Calculations with PET-OMAD-S in UPET were used to find the strain along [110] under uniaxial stress at which BaSrScNbO6 (P4/nmm) has a mean nearest-neighbour distance of 2.122 Å, within 0.001 Å. The accessible settings are restricted to -3.6, -2.4, -1.2 and 0 %.

The initial run at -1.2 % resulted in 2.138 Å. So far the result is too high. It is known that stretching a crystal usually moves its atoms apart. The search therefore moves to -2.4 %. There the value is 2.130 Å. A straight line through the last two runs reaches the target at about -3.6 %. The nearest available setting is -3.6 %, which gave 2.122 Å. This meets the tolerance. In total, the search required three runs.

The following table summarizes every run in the sequence in which it was carried out.

<table>
<tr><th>strain (%)</th><th>mean nearest-neighbour distance (Å)</th></tr>
<tr><td>-1.2</td><td>2.138</td></tr>
<tr><td>-2.4</td><td>2.130</td></tr>
<tr><td>-3.6</td><td>2.122</td></tr>
</table>